Tuning the electron affinity of HgI2 (P4_2/nmc) by number of layers

I look for the number of layers that gives HgI2 (P4_2/nmc) an electron affinity of 4.19 eV, within 0.02 eV. Method: r2SCAN+D3(BJ), run in VASP 6.6.1. Runs are possible at 1, 2, 3 and 5 layers only.

First run, at 3 layers: 4.56 eV. Too high, direction unknown. I try 1 layer and get 4.19 eV. This is close enough to 4.19 eV. The search ends after two runs.